## Setting the ionisation energy of GaSe (P-6m2) through control of number of layers

This section determines the number of layers at which the ionisation energy of GaSe (P-6m2) reaches 5.56 eV, within 0.03 eV. The answer is obtained from LDA calculations in SIESTA. Geometries were taken from a prior relaxation with PBE+D3(BJ). The available runs are restricted to the settings 1, 2, 3 and 4 layers.

Starting at 3 layers, the calculation returns 5.39 eV.

This is below the target, and a single run does not show in which direction to move. A second run is therefore made at 2 layers. It gives 5.54 eV. With this result the target of 5.56 eV is met within the tolerance, and the search ends.